### Electron affinity of TiMnCl6 (single layer) and the biaxial strain in its plane required for a given value

The task is to find the biaxial strain in its plane at which TiMnCl6 (single layer) has an electron affinity of 5.629 eV, to within 0.008 eV. The answer is sought through PBEsol calculations in GPAW. The available runs are limited to the settings -2.4, -1.2, 0, +1.2 and +2.4 %.

Starting at 0 %, one obtains 5.588 eV. Since the result is too low and its trend with the setting is not yet known, a further run follows at +1.2 %, with 5.626 eV. This falls within the tolerance of the target, so the search ends.